For ZrTiMn2O6 (R3), the minimum direct gap depends on the biaxial strain in the (0001) plane. The aim is a minimum direct gap of 1.94 eV, within 0.01 eV. We calculate it with LAK in VASP. The crystal structures had been relaxed beforehand with LDA. The choice of setting is limited. A run can be made at -1.5, -0.75, 0, +0.75 and +1.5 % only.

A first calculation at 0 % yields 1.89 eV. The value is too low, but one run gives no direction. A further run at +1.5 % is needed. It yields 1.97 eV.

On a linear estimate, the target lies at about +0.94 %. The nearest setting we can use is +0.75 %. There the value is 1.94 eV. The result is close enough to 1.94 eV. The search is complete after three runs.